Exercise: at which biaxial strain in the (001) plane does the strain normal to the plane of GeC7 (P-43m) reach -0.18 %, within 0.04 %? We answer this with r2SCAN calculations in the unnamed code. Consider only -1, -0.5, +0.5 and +1 %, since runs at any other setting are not possible here.

We begin at -1 % and obtain 0.39 %. With the value too high, the next setting is chosen on the side indicated by the fact that a crystal that is stretched in a plane usually gets thinner across it. This is +0.5 %, and the result is -0.19 %. The value is accepted. In total, two runs were made. Interpolated between the runs, the setting for exactly -0.18 % is about +0.474 %.